The question here is at which strain along [0001] under uniaxial stress the band gap of Mg2ZnCd4Se7 (R3m) reaches 0.796 eV, within 0.005 eV. Calculations with PBEsol in Quantum ESPRESSO are used to answer it. Only the settings 0, +1, +2 and +3 % were available for the runs.

Starting at 0 %, the calculation gives 0.825 eV. A value that is too high at an end of the range leaves just one direction to go. So the search moves to +2 %. This run gives 0.763 eV. The last two runs, joined by a straight line, place the target at about +0.9 %. At +1 %, the nearest setting to that, the result is 0.795 eV. With this value inside the tolerance, the search is complete after three runs.

Gathered here, in order of execution, are all the runs discussed in the preceding paragraphs.

```
strain (%)  band gap (eV)
0                   0.825
2                   0.763
1                   0.795
```